The aim of this search is to find the biaxial strain in the (001) plane at which the band gap of SrTiO3 (P4mm) reaches 1.941 eV, within 0.006 eV. Each setting is checked by a calculation with PBE in FLEUR MaX-R8.1. The structures used here were relaxed beforehand with PBEsol, a separate method from the one used for the properties. The available settings are -0.8, 0, +0.8 and +1.6 %, and runs at any other setting are not possible.

The first run, at 0 %, gives 1.910 eV. As the result is too low and the direction of change is not yet known, the workflow tries +1.6 % next and obtains 1.820 eV. From the last two points, a linear estimate places the target at roughly -0.55 %. The run at -0.8 %, the closest setting on offer, returns 1.939 eV. The result is within the tolerance, so the workflow accepts it and stops the search.

Each run mentioned above appears in the table below, listed in the order of execution.

| strain (%) | band gap (eV) |
|---|---|
| 0 | 1.910 |
| 1.6 | 1.820 |
| -0.8 | 1.939 |